For Mg2PBr (R3m) I wanted the biaxial strain in the (11-20) plane at which the mean nearest-neighbour distance reaches 2.487 Å, within 0.001 Å. I searched for it with PBE calculations in Quantum ESPRESSO 7.5. The available settings are -3, -2, -1 and 0 %. No runs are possible between or beyond these values.

I began with a run at -2 % and got 2.494 Å. At this point the result was too high. It is known that stretching a crystal usually moves its atoms apart, and that told me which side to search on. The next setting was -3 %, with a result of 2.487 Å. Since this lies within the tolerance, no further runs were needed. The search took two runs in total.